The aim of this series is to determine at which biaxial strain in the (100) plane the mean nearest-neighbour distance of Ca2Pd2Ge (Fdd2) reaches 2.733 Å, within 0.001 Å. Calculations with CHGNet 0.3.0 in the chgnet package are used to answer this. It should be noted that results can be obtained only at -0.5, 0, +0.5 and +1 %.

The initial run was made at +0.5 % and produced 2.750 Å. Because stretching a crystal usually moves its atoms apart, a value that is too high indicates which side of the range to pursue. The run at 0 % was chosen on that basis and yields 2.742 Å. A straight line through the last two runs reaches the target at about -0.56 %. The nearest available setting is -0.5 %, which gave 2.733 Å. The search is therefore complete, having required three runs in total.